The aim here is to find the pressure for which Au2SnPbO4 (P-3m1) has a density of 9.523 g/cm³, within 0.050 g/cm³, using PBE calculations in VASP. Runs are limited to 0, 2.5, 5 and 10 GPa, and no intermediate settings are available.

Starting at 0 GPa, we obtain 9.200 g/cm³. Physically, pressure raises the density. As the value so far is too low, the next run was made with 5 GPa, which yields 9.787 g/cm³. A straight line through the last two runs reaches the target at about 2.8 GPa. The nearest available setting is 2.5 GPa, which gives 9.507 g/cm³. The deviation from the target is now within the tolerance. In all, three runs were made.